# Finding the strain along [010] under uniaxial stress at which Pt2SiGe (Pmc2_1) reaches a target transverse strain

To find out at which strain along [010] under uniaxial stress the transverse strain of Pt2SiGe (Pmc2_1) equals -0.3 % to within 0.1 %, a series of MACE-MPA-0 calculations was run in MACE. Only the settings -1.5, -0.75, +0.75 and +1.5 % were available for the runs.

Starting at +1.5 %, the calculation returns -0.6 %. Physics gives a clear hint here: a crystal that is stretched in one direction usually shrinks across it. With the value too low, the next setting to try was +0.75 %, and it produced -0.3 %. This value is sufficiently close to the target, and so no further runs were needed.